We look for the pressure that brings the product of resistivity and mean free path of Nb2C (CdI2 type) to 25.3 ×10⁻¹⁶ Ω m², to within 0.1 ×10⁻¹⁶ Ω m², with r2SCAN calculations run in the unnamed plane-wave code. No setting other than 0, 3, 6 and 12 GPa can be run.

The first run, at 12 GPa, gives 22.8 ×10⁻¹⁶ Ω m².

Since the first run, at an extreme setting, came out too low, the search can only move in one direction. 3 GPa is next and yields 24.7 ×10⁻¹⁶ Ω m².

A straight line through the last two results points to roughly 0.2 GPa. We take 0 GPa, the nearest setting available, and get 25.2 ×10⁻¹⁶ Ω m².

The result is close enough to 25.3 ×10⁻¹⁶ Ω m², and the search ends here.